Tuning the density of Ga2PN (P4/mmm) by biaxial strain in the (001) plane

This memo reports a search for the biaxial strain in the (001) plane at which Ga2PN (P4/mmm) has a density of 5.85 g/cm³, to within 0.02 g/cm³. All runs use r2SCAN in VASP. Runs are available only at -2.4, -1.2, 0, +1.2 and +2.4 %.

Starting at 0 % yields 5.75 g/cm³.

At this stage the value is too low. Given that stretching a crystal usually lowers its density, -1.2 % is the setting to try. It returns 5.84 g/cm³. Since this is within tolerance, the search ends after two runs.